The question in this part is which of 8 crystals of space group R3 has an elastic constant C44 of 20 GPa, within 1 GPa, where the elastic constant C44 is calculated for one candidate at a time with PBEsol in the unnamed code. From earlier calculations, the formation energy is available for every candidate, as shown in the following table.

| candidate | formation energy (eV/atom) |
|---|---|
| AlIn6Sb7 | -0.0766 |
| GaIn6As7 | -0.2083 |
| In6BSb7 | 0.0412 |
| GaIn6Sb7 | -0.0782 |
| GaIn6P7 | -0.2326 |
| CdBiO3 | -1.0619 |
| Cd2BiSbO6 | -1.2741 |
| CdSbO3 | -1.2443 |

Previous results for crystals of space group R3 reveal a tendency for a higher formation energy to accompany a lower elastic constant C44, and the candidates were chosen with this in mind. The search begins with Cd2BiSbO6, for which the calculation gives 32 GPa. As this is too high, a crystal with a higher formation energy was needed, so AlIn6Sb7 (formation energy of -0.0766 eV/atom) came next and gave 18 GPa. According to a straight line through the last two results, a formation energy of about -0.2477 eV/atom should meet the target. The closest of the remaining crystals is GaIn6P7, with -0.2326 eV/atom, which gives 30 GPa. The last two results give a straight line that reaches the target at a formation energy of roughly -0.1026 eV/atom, and GaIn6Sb7, whose formation energy of -0.0782 eV/atom is nearest among those left, gives 19 GPa. As this falls within the allowed deviation from 20 GPa, this crystal is the one that was sought, and the search stopped here.